## Worked exercise: screening crystals that contain tungsten for a given maximum zone-centre phonon frequency without LO shift

Using MACE-MPA-0 in MACE, we calculated the maximum zone-centre phonon frequency without LO shift of one candidate at a time, looking among 8 crystals that contain tungsten for a value of 231.01 cm⁻¹ within 20.00 cm⁻¹. Each candidate's volume per atom had been calculated earlier. The values were as follows.

\begin{tabular}{lrr}
\hline
candidate & structure & volume per atom (Å³) \\
\hline
VWC2 & P-3m1 & 10.049 \\
TaIr2W & P4/mmm & 15.536 \\
NbAlW & P-6m2 & 16.588 \\
Pt2W & Immm & 15.451 \\
TiWSi2 & P-6m2 & 14.646 \\
TaNiWMo & F-43m & 15.163 \\
WSiC2 & Pmn2\_1 & 11.489 \\
Al4Ni2W3 & C222 & 14.086 \\
\hline
\end{tabular}

For crystals that contain tungsten, earlier results indicated that a larger volume per atom mostly went with a lower maximum zone-centre phonon frequency without LO shift. We used this to choose among the candidates.

For the first candidate, WSiC2, the calculation gave 668.98 cm⁻¹. Since the last result was too high, a candidate with a larger volume per atom was taken. For NbAlW (16.588 Å³), 241.81 cm⁻¹ was obtained. This crystal fell within the tolerance, so the search was complete after two runs.